# Searching crystals of three elements for a chosen transverse speed of sound

There are 12 crystals of three elements to choose from, and the one wanted has a transverse speed of sound of 2.849 km/s, to within 0.090 km/s. Its transverse speed of sound is found by calculations with PET-OMAD-S in UPET 0.3.1, done for one candidate after another. Before the search starts, the mean atomic mass of each candidate is known. The values are given below.

| candidate | mean atomic mass (u) |
|---|---|
| Ti2MoN3 (P-3m1) | 39.0 |
| Pb2TeSe (P4/mmm) | 155.2 |
| In2AsP (F-43m) | 83.9 |
| AlIn2N3 (P-3m1) | 49.8 |
| MgCdSe2 (R3m) | 73.7 |
| In2SbAs (P-4m2) | 106.6 |
| AlIn3Sb4 (P-4m2) | 107.3 |
| Sc4Se3S (Pm-3m) | 56.1 |
| GeSeS (Pc) | 61.2 |
| Nb6SnSb (Pm-3) | 99.7 |
| Ge2SnPb (P3m1) | 117.8 |
| ZrW3N4 (Pm-3m) | 87.3 |

Earlier results for crystals of three elements show that those with a higher mean atomic mass mostly have a lower value of the transverse speed of sound. This was used to guide the choice of candidates.

AlIn2N3 is calculated first, with a result of 3.934 km/s. Since the result is above the target, a crystal with a higher mean atomic mass is chosen next. This is ZrW3N4, whose mean atomic mass is 87.3 u, and it gives 2.864 km/s. The result is within the tolerance, which means this crystal is the answer, found after two runs.